Target for this search: a maximum zone-centre phonon frequency without LO shift of 627 cm⁻¹, within 20 cm⁻¹, among 11 crystals of space group Immm. Candidates are calculated in turn with PET-OMat-S in UPET 0.3.1.

Earlier calculations already provide bulk modulus for all candidates, summarised in this table.

| candidate | bulk modulus (GPa) |
|---|---|
| Cu3BrCl2 | 59.2 |
| HfTa2C3 | 286.1 |
| Co2Ni3Si10 | 148.0 |
| YSc4N5 | 183.1 |
| Si3SnO8 | 231.2 |
| CoNi2Ge6 | 120.5 |
| VCo2 | 192.2 |
| KNaCr2F8 | 39.5 |
| Co3Ni2Si10 | 154.9 |
| Y4InN5 | 148.7 |
| V3CN2 | 293.6 |

In earlier results for crystals of space group Immm, bulk modulus and maximum zone-centre phonon frequency without LO shift mostly rise together: a higher bulk modulus goes with a higher maximum zone-centre phonon frequency without LO shift. This guides the choice.

A first calculation on CoNi2Ge6 yields 237 cm⁻¹. The value lies below the target. A candidate with a higher bulk modulus is needed. HfTa2C3, at 286.1 GPa, gives 637 cm⁻¹. With this result the crystal that was looked for has been found.